# Screening crystals of space group I4/mmm by longitudinal speed of sound

The task is to find, among 11 crystals of space group I4/mmm, one with a longitudinal speed of sound of 6.5 km/s, to within 0.2 km/s. Each candidate needs its own PBE calculation in GPAW 26.7.0. For each candidate we already know the volume per atom from previous calculations, as the table shows.

<table>
<tr><th>candidate</th><th>volume per atom (Å³)</th></tr>
<tr><td>TiAl2</td><td>16.3</td></tr>
<tr><td>HfAl3</td><td>17.4</td></tr>
<tr><td>LiAl3</td><td>16.5</td></tr>
<tr><td>NbMo2</td><td>16.5</td></tr>
<tr><td>Fe</td><td>10.9</td></tr>
<tr><td>Zr3TiH8</td><td>8.7</td></tr>
<tr><td>CsK3I2Br2</td><td>46.4</td></tr>
<tr><td>BaO2</td><td>17.2</td></tr>
<tr><td>Sc2AlN3</td><td>10.6</td></tr>
<tr><td>CrSi2</td><td>12.0</td></tr>
<tr><td>TaMo2</td><td>16.5</td></tr>
</table>

We pick candidates with a simple rule that holds for crystals of space group I4/mmm: a larger volume per atom usually comes with a lower longitudinal speed of sound. The first candidate is NbMo2, and its longitudinal speed of sound comes out as 6.1 km/s. Since the value falls short of the target, CrSi2 comes next, with a smaller volume per atom of 12.0 Å³. It gives 9.2 km/s. The last two points suggest, on a straight line, a volume per atom of roughly 15.9 Å³. Among the remaining crystals TiAl2 is closest, at 16.3 Å³. Its result is 6.5 km/s. The value is close enough to 6.5 km/s, so this crystal is the answer.